Using tblite 0.8.0 with GFN1-xTB, a series of runs is made to locate the biaxial strain in its plane at which the band gap of WMoSe2S2 (single layer) matches 1.153 eV to within 0.030 eV. Calculations can be run only at the following settings: 0, +0.8, +1.6 and +3.2 %.

Run one is made at 0 % and gives 1.720 eV. The first run was made at one end of the range of settings, and its value came out too high. Only settings on one side of it therefore remain, so +1.6 % was run next, giving 1.407 eV. The last two points, joined by a straight line, meet the target at around +2.90 %. Taking the nearest available setting, +3.2 %, the result is 1.133 eV. The result is within tolerance, which concludes the search.